The target is a density of 5.24 g/cm³ for K3Nb2BiO9 (P4mm), within 0.02 g/cm³. To find the biaxial strain in the (001) plane that gives it, runs with PBE in VASP were made. Only the following settings are available for the runs: 0, +1.2, +2.4 and +3.6 %.

With the first setting, +2.4 %, the value is 5.03 g/cm³.

So far the value is too low. Since stretching a crystal usually lowers its density, the next setting lies on the side that corrects this, and 0 % gives 5.25 g/cm³. With this, the search is complete after two runs.